Question: at what biaxial strain in the (11-20) plane does the Fermi velocity of Zn (hcp) reach 14.273 ×10⁵ m/s, within 0.080 ×10⁵ m/s? I answered this with LDA calculations in Elk 10.4.9. The input structures are PBEsol-relaxed. There are no runs outside 0, +1.5, +3 and +4.5 %, so intermediate settings cannot be checked.

First run, at 0 %: 14.596 ×10⁵ m/s.

Too high at the extreme setting means the remaining settings are all on one side. The next run uses +3 % and returns 13.446 ×10⁵ m/s.

Fitting a line through the last two results puts the target near +0.8 %. I ran the nearest setting, +1.5 %: 14.256 ×10⁵ m/s.

That is close enough to 14.273 ×10⁵ m/s to be within the tolerance, so no further runs are needed.